### Finding the biaxial strain in the (001) plane that gives AlCuTe2 (I-42d) a chosen volume per atom

This search looks for the biaxial strain in the (001) plane that gives AlCuTe2 (I-42d) a volume per atom of 27.6 Å³, to within 0.1 Å³. Each run is a PBEsol calculation in VASP. The possible settings are -3, -1.5, 0, +1.5 and +3 %. Values between them were not calculated.

The first run is made at 0 %. The result is 26.9 Å³.

The result so far was too low. Since stretching a crystal usually gives it more volume, the next run used +1.5 %. It gave 27.2 Å³.

By a linear estimate, the target lies at about +3.5 %. The run is made at +3 %, the nearest possible setting. It yields 27.5 Å³.

The result lies within the tolerance. No further runs were needed.